Goal: find which of 13 films that contain gold has a surface energy of 1.44 J/m², within 0.01 J/m². The surface energy is calculated for one candidate at a time with EAM in LAMMPS.

Mean nearest-neighbour distance of each candidate, from earlier calculations:

```json
[
  {"candidate": "Ni2Au(100)", "crystal structure": "C2/m", "film": "19.6 Å", "mean nearest-neighbour distance (Å)": 2.559},
  {"candidate": "Ag8Au(110)", "crystal structure": "I4/mmm", "film": "6.1 Å", "mean nearest-neighbour distance (Å)": 2.831},
  {"candidate": "AgAu4(001)", "crystal structure": "Immm", "film": "22.1 Å", "mean nearest-neighbour distance (Å)": 2.807},
  {"candidate": "AgAu2(11-20)", "crystal structure": "P-3m1", "film": "4.3 Å", "mean nearest-neighbour distance (Å)": 2.691},
  {"candidate": "CoAu(110)", "crystal structure": "P4/mmm", "film": "9.8 Å", "mean nearest-neighbour distance (Å)": 2.630},
  {"candidate": "AgAu2Pd(11-20)", "crystal structure": "P-6m2", "film": "7.2 Å", "mean nearest-neighbour distance (Å)": 2.720},
  {"candidate": "Ag3Au(11-20)", "crystal structure": "R-3m", "film": "5.8 Å", "mean nearest-neighbour distance (Å)": 2.761},
  {"candidate": "CuAu2(001)", "crystal structure": "C2/c", "film": "9.1 Å", "mean nearest-neighbour distance (Å)": 2.639},
  {"candidate": "AgAu3(010)", "crystal structure": "C2/m", "film": "8.6 Å", "mean nearest-neighbour distance (Å)": 2.733},
  {"candidate": "AgAu5(110)", "crystal structure": "C2/m", "film": "8.2 Å", "mean nearest-neighbour distance (Å)": 2.713},
  {"candidate": "Au3Pd(111)", "crystal structure": "Cu3Au type", "film": "7.1 Å", "mean nearest-neighbour distance (Å)": 2.777},
  {"candidate": "NiAu3(111)", "crystal structure": "Cu3Au type", "film": "6.8 Å", "mean nearest-neighbour distance (Å)": 2.712},
  {"candidate": "Fe2CoAu(110)", "crystal structure": "Pmmm", "film": "6.5 Å", "mean nearest-neighbour distance (Å)": 2.529}
]
```

In films that contain gold, mean nearest-neighbour distance is a useful guide, since earlier results mostly pair a larger mean nearest-neighbour distance with a lower surface energy.

1. Ag8Au(110) is calculated first and gives 0.91 J/m².
2. Since the value is too low, Fe2CoAu(110) is tried next for its smaller mean nearest-neighbour distance of 2.529 Å. It gives 1.44 J/m².

That matches the target of 1.44 J/m² within the tolerance. Search done after two runs.